**Mean nearest-neighbour distance of crystals that contain tellurium: search for a set value**

We seek, among 10 crystals that contain tellurium, one whose mean nearest-neighbour distance is 3.030 Å within 0.020 Å, calculating the mean nearest-neighbour distance of one candidate at a time with r2SCAN+D3(BJ) in VASP.

Candidates and their known mean atomic mass:

```json
[
  {"candidate": "Hf4TeSe3S4", "structure": "P1", "mean atomic mass (u)": 101},
  {"candidate": "Sb4TeSe5", "structure": "Cm", "mean atomic mass (u)": 101},
  {"candidate": "BiSb3Te3Se3", "structure": "Cm", "mean atomic mass (u)": 119},
  {"candidate": "Bi2Sb2Te5Se", "structure": "C2/m", "mean atomic mass (u)": 138},
  {"candidate": "W2TeSe2S", "structure": "P3m1", "mean atomic mass (u)": 114},
  {"candidate": "Sc2Te2S", "structure": "Cm", "mean atomic mass (u)": 75},
  {"candidate": "Nb2W2Te3Se5", "structure": "Pm", "mean atomic mass (u)": 111},
  {"candidate": "Sb2Te3", "structure": "R-3m", "mean atomic mass (u)": 125},
  {"candidate": "Sb4Te3Se3", "structure": "Cm", "mean atomic mass (u)": 111},
  {"candidate": "Hf3TeSe5", "structure": "P3m1", "mean atomic mass (u)": 118}
]
```

Trend for crystals that contain tellurium from earlier results: higher mean atomic mass, mostly larger mean nearest-neighbour distance. The candidates are chosen accordingly.

Starting with Nb2W2Te3Se5, the mean nearest-neighbour distance comes out as 2.609 Å. Below the target, so the choice moves to a higher mean atomic mass. Bi2Sb2Te5Se (138 u) gives 3.022 Å. Bi2Sb2Te5Se meets the target with 3.022 Å, after two runs.